This section looks for the strain along [0001] under uniaxial stress at which the density of Si7GeC8 (P3m1) comes to 3.47 g/cm³ (to within 0.01 g/cm³). The calculations use rVV10 in the unnamed code. Only the settings -1, 0, +1 and +2 % are available for calculation.

The first run, at 0 %, gives 3.50 g/cm³. As things stand the result is too high. We know that stretching a crystal usually lowers its density, and this points towards +2 %. That setting gives 3.44 g/cm³. A straight line through the last two runs reaches the target at about +1.0 %. The nearest available setting is +1 %, which gives 3.47 g/cm³. At +1 %, with 3.47 g/cm³, the target of 3.47 g/cm³ is met. This took three runs.